Among 15 crystals of space group R-3m that contain nitrogen, we look for one with a density of states near the Fermi level of 0.236 states/eV per atom, within 0.020 states/eV per atom, calculating each candidate separately with PBEsol in Quantum ESPRESSO. Below, the mean nearest-neighbour distance of each candidate is given as found in earlier calculations.

| candidate | mean nearest-neighbour distance (Å) |
|---|---|
| ZrCoN2 | 2.1228 |
| Zr2Hf2C3N | 2.2902 |
| Ti2N | 2.0560 |
| ZrMoN2 | 2.2005 |
| Zr5C2N3 | 2.2835 |
| Zr4C3N | 2.2997 |
| Zr2SeN | 2.4019 |
| TiMoN2 | 2.1007 |
| Zr2HfTa2N5 | 2.2175 |
| Pb2HN | 2.5407 |
| V2N | 1.9738 |
| ZrWN2 | 2.1923 |
| Zn2InN | 2.3185 |
| Ta2Nb3N5 | 2.1788 |
| Ti2CN | 2.1225 |

Earlier results indicate that, for crystals of space group R-3m that contain nitrogen, the density of states near the Fermi level is mostly lower where the mean nearest-neighbour distance is larger. The choice of candidates follows this pattern.

First in line is TiMoN2, with a calculated value of 0.529 states/eV per atom.

Since the value is too high, we turn to Zr4C3N, with a larger mean nearest-neighbour distance of 2.2997 Å. The result is 0.167 states/eV per atom.

A linear estimate from the last two results places the target near a mean nearest-neighbour distance of 2.2618 Å. The closest remaining candidate is Zr5C2N3 (2.2835 Å), which yields 0.238 states/eV per atom.

This is the crystal that was sought, and no further candidates need to be checked.